## Matching a target elastic constant C12 within crystals that contain selenium

The question is which of 15 crystals that contain selenium reaches an elastic constant C12 of 30.43 GPa within 1.00 GPa. Each candidate gets its own SevenNet-0 calculation in SevenNet. The mean nearest-neighbour distance of each candidate is known from earlier calculations:

| candidate | structure | mean nearest-neighbour distance (Å) |
|---|---|---|
| Hg3Se2S | I-4m2 | 2.663 |
| MgZnCd2Se4 | R3m | 2.581 |
| CsSb2Se6 | Fd-3m | 2.811 |
| Zn2Be2SeS3 | P3m1 | 2.227 |
| CsNbSe3 | cubic perovskite | 2.822 |
| CaSe | rock salt | 2.982 |
| BaPbSeS | R3m | 3.131 |
| MgZn2SeS2 | P3m1 | 2.404 |
| AlAuTeSe | R3m | 2.520 |
| NaBiTeSe | R3m | 3.066 |
| MnInAsSe | R3m | 2.607 |
| MgSe | zinc blende | 2.597 |
| Mg4Ta2Se9 | P-3c1 | 2.589 |
| ScInSe2 | R3m | 2.862 |
| CaInAsSe | R3m | 2.740 |

Earlier results for crystals that contain selenium show that those with a larger mean nearest-neighbour distance mostly have a lower elastic constant C12. I use this to guide the choice.

Starting with CaInAsSe, I obtain an elastic constant C12 of 25.32 GPa.

The result is too low. Next is MnInAsSe, whose mean nearest-neighbour distance is smaller at 2.607 Å, and it gives 41.07 GPa.

The last two results define a straight line that reaches the target at a mean nearest-neighbour distance of about 2.697 Å. Of the candidates not yet calculated, Hg3Se2S (2.663 Å) is closest, and its result is 29.94 GPa.

That matches the target of 30.43 GPa, so the search ends here after three runs.